At which thickness of a film with (10-10) faces does the minimum direct gap of BP (wurtzite) come to 1.40 eV, within 0.02 eV? This is determined below with LDA in VASP. The geometries used here had been obtained beforehand by relaxation with PBE. The settings considered here are restricted to 8.3, 11.1, 13.9 and 16.6 Å.

The search is begun at 8.3 Å, where 1.72 eV is found.

The first calculation used the setting at one end of the range and gave a value above the target. The search was accordingly restricted to the remaining side, where 13.9 Å yielded 1.41 eV. The result is therefore sufficiently close to the target of 1.40 eV, and no further runs were needed.